### Which of the crystals that contain oxygen comes closest to the wanted effective electron mass

The question here is which of 10 crystals that contain oxygen has an effective electron mass of 0.237 mₑ, within 0.030 mₑ, where the effective electron mass is calculated with AM05 in SIESTA 5.4.2 one candidate at a time.

Earlier calculations already give the band gap of each candidate, as listed in the table below.

```
candidate,structure,band gap (eV)
TiSiO4,Cmmm,1.011
BaSr2Ti3O9,P-3m1,1.769
Cd4SiGeO8,P3m1,0.977
ZrHfO4,P-4m2,4.162
Li2NbBiO6,R3,1.209
TaAgO3,cubic perovskite,1.750
Zn4CdO5,I-4m2,0.500
LaScAlBiO6,R3,2.415
RbNaSeO4,P-3m1,3.110
Zn3CdO4,P-43m,0.474
```

For crystals that contain oxygen, earlier results suggest that the band gap and the effective electron mass mostly rise together, so those with a larger band gap tend to have a larger effective electron mass. This guides the choice. The first candidate is ZrHfO4, and its effective electron mass comes out as 0.809 mₑ. That is too high, so a crystal with a smaller band gap is next: BaSr2Ti3O9, whose band gap is 1.769 eV. It gives 0.539 mₑ. Because the result is too high, we choose Zn4CdO5 next, whose band gap of 0.500 eV is smaller. Its value is 0.105 mₑ. A linear estimate based on the last two results points to a band gap of about 0.886 eV. Among the candidates still open, Cd4SiGeO8 (0.977 eV) is nearest, giving 0.245 mₑ. This crystal meets the tolerance, and the search closes after four runs.